Which of 9 crystals of three elements reaches a maximum zone-centre phonon frequency without LO shift of 325 cm⁻¹, within 20 cm⁻¹? We answer this with SevenNet-l3i5 in SevenNet, calculating one candidate at a time. The following table lists the bulk modulus for each candidate, taken from earlier calculations.

```
candidate     structure  bulk modulus (GPa)
HfNb2C3            C2/m              275.83
W2Si3Ge            Amm2              222.72
Al3Co2Ag2            Cm              103.97
IrSnO4             Cmmm              210.64
Zr3Si3N8             R3              153.93
Ge3Sn3N8           R-3m              180.50
Hg4SeS3            C2/m               65.10
Ni2PI            Pmn2_1               73.27
RuMoSi     half-Heusler              205.41
```

This trend holds for crystals of three elements in earlier results: as the bulk modulus gets higher, the maximum zone-centre phonon frequency without LO shift mostly gets higher. It guides which candidate comes next.

1. For W2Si3Ge, the first candidate, the calculation yields 460 cm⁻¹.
2. That is too high, so the next candidate has a lower bulk modulus: Zr3Si3N8, at 153.93 GPa. It gives 847 cm⁻¹.
3. With Zr3Si3N8, the value moves away from the target, which shows that the bulk modulus is not the only factor at work. To bring the value down, the next candidate is Hg4SeS3, with a lower bulk modulus of 65.10 GPa. It gives 214 cm⁻¹.
4. A linear estimate from the last two results places the target near a bulk modulus of 80.68 GPa. The closest remaining candidate is Ni2PI, at 73.27 GPa, which yields 333 cm⁻¹.

With this result inside the tolerance, the search is complete.